## Adjusting biaxial strain in the (001) plane to set the maximum zone-centre phonon frequency without LO shift of SiC (zinc blende)

Objective: find the biaxial strain in the (001) plane at which the maximum zone-centre phonon frequency without LO shift of SiC (zinc blende) reaches 702 cm⁻¹ within 8 cm⁻¹. Each run is a non-SCC DFTB calculation in DFTB+. Runs are available only at the following settings: 0, +1, +2 and +3 %.

Run 1, at 0 %: 751 cm⁻¹. First run: boundary setting, value too high. Consequently only one direction is open. The next run, with +1 %, returns 703 cm⁻¹. The tolerance is met. No further runs are made.